Target: a maximum zone-centre phonon frequency without LO shift of 163 cm⁻¹ within 30 cm⁻¹, among 16 crystals that contain barium. Each candidate was calculated individually with PBE using Quantum ESPRESSO.

Earlier calculations give the following values of the mean nearest-neighbour distance for the candidates.

| candidate | mean nearest-neighbour distance (Å) |
|---|---|
| BaIn2SbP (P6_3mc) | 2.9036 |
| BaBr2 (fluorite) | 3.3669 |
| BaSrH4 (P4/mmm) | 2.6121 |
| Ba2HfO4 (I4/mmm) | 2.2571 |
| Ba2HfTiO6 (Fm-3m) | 2.1974 |
| Ba3CaF8 (Pm-3m) | 2.5431 |
| Ba2ZrTiO6 (Amm2) | 2.1391 |
| BaF2 (fluorite) | 2.7158 |
| Ba2NbAlO6 (Fm-3m) | 2.1691 |
| BaPbAsI (Pmm2) | 3.0601 |
| Ba3CaH8 (Pm-3m) | 2.5518 |
| Ba2I2O (Cmmm) | 3.0636 |
| BaCd2SeC (P3m1) | 2.5995 |
| BaMnO3 (P6_3/mmc) | 2.1104 |
| BaAlSiH (P3m1) | 2.1508 |
| BaCaO2 (P4/mmm) | 2.6384 |

The choice of candidates relied on earlier results for crystals that contain barium, in which the maximum zone-centre phonon frequency without LO shift is mostly lower where the mean nearest-neighbour distance is larger.

The search starts with Ba2NbAlO6, which gives 726 cm⁻¹. Too high. Moving to a larger mean nearest-neighbour distance, the next candidate is BaIn2SbP (2.9036 Å), which yields 223 cm⁻¹. A straight line through the last two points reaches the target at a mean nearest-neighbour distance of about 2.9912 Å. Among the candidates not yet calculated, BaPbAsI (3.0601 Å) is closest and yields 162 cm⁻¹. This crystal meets the criterion, and the search stops here.